### Step by step: choosing the share of S replaced by Se for a wanted film height in Mo2TeS3 (single layer)

We searched for the share of S replaced by Se at which Mo2TeS3 (single layer) had a film height of 3.98 Å, allowing a deviation of 0.01 Å. All runs used PBEsol in Quantum ESPRESSO 7.5. We could only run calculations at 0, 16.7, 66.7, 83.3 and 100 %, so we limited the search to these settings.

We started at 83.3 % and got 3.88 Å. That was too low. To learn which way the value changed, we ran a second calculation at 100 %, which gave 3.86 Å. That step took us away from the target. We went the other way, to 66.7 %, and got 3.91 Å. The last two runs defined a straight line, which met the target at about 20 %. We chose 16.7 % as the nearest setting, and it gave 3.94 Å. The direction was right and the step too small. A run further on, at 0 %, gave 4.01 Å. We had run out of settings to try. The two neighbouring settings 0 % and 16.7 % bracketed the target of 3.98 Å, yet both missed the tolerance. Of the two, 0 % came closer, giving 4.01 Å. A linear estimate between them put the target at roughly 7 %.